# Which of the films with (100) faces has the ionisation energy we want

Among 11 films with (100) faces, I searched for one with an ionisation energy of 6.93 eV, within 0.10 eV. The calculations used PBE+D3 in SIESTA 5.4.2, one candidate per run. Before these calculations, the structures were relaxed with PBEsol.

Each candidate's band gap is known from earlier calculations, as follows:

| candidate | crystal structure | film | band gap (eV) |
|---|---|---|---|
| Al2Ga2InP5(100) | Imm2 | 7.8 Å | 1.11 |
| Zn5Te4Se(100) | Imm2 | 8.5 Å | 2.24 |
| Ga2O3(100) | C2/m | 17.9 Å | 2.20 |
| MgSiN2(100) | Pna2_1 | 10.6 Å | 2.24 |
| Cd2HgF6(100) | Immm | 7.7 Å | 2.38 |
| SiGeSn(100) | Imm2 | 8.3 Å, H-capped | 0.83 |
| BaSrBi(100) | Imm2 | 5.1 Å | 0.25 |
| SnSiO4(100) | P-42_1m | 8.9 Å | 1.84 |
| Mg2SiSnN4(100) | I-4 | 4.7 Å | 0.90 |
| Al3Ga2As3P2(100) | Imm2 | 5.9 Å | 0.20 |
| Hg5Te4S(100) | Imm2 | 6.8 Å | 1.19 |

For films with (100) faces, earlier results link the two properties. Those with a larger band gap mostly have a higher ionisation energy. I picked candidates on that basis.

The first candidate is SiGeSn(100). Its ionisation energy comes out as 4.42 eV. Too low, so I picked Ga2O3(100), whose band gap is larger at 2.20 eV. Its result is 6.98 eV. This is the one. The search among the crystals stops here.